What we set out to find was the biaxial strain in the (0001) plane that brought the volume per atom of Pb5Se2S3 (R-3m) to 27.410 Å³ within 0.050 Å³, using PET-OMAD-S calculations in UPET 0.3.1. Only the settings 0, +1.5, +3 and +4.5 % are admissible for the calculations.

We opened with a run at 0 %. It returned 26.782 Å³. At this point the value was too low. We knew that stretching a crystal usually gives it more volume, so we moved to +1.5 %, which gave 27.053 Å³. From the last two runs, a linear estimate gave about +3.5 %. We could not run exactly there, so we took +3 % and got 27.308 Å³. Since the last step had not gone far enough, we went on past it to +4.5 %. That gave 27.538 Å³. So the search ended without a setting that hit 27.410 Å³. The results for +3 % and +4.5 % sat on either side of it, and no setting lay between those two. Neither was within the tolerance. The nearer was +3 %, giving 27.308 Å³. By linear interpolation the target would have been reached at about +3.7 %.

For reference, this is every run we made, listed in the order we made them.

| strain (%) | volume per atom (Å³) |
|---|---|
| 0 | 26.782 |
| 1.5 | 27.053 |
| 3 | 27.308 |
| 4.5 | 27.538 |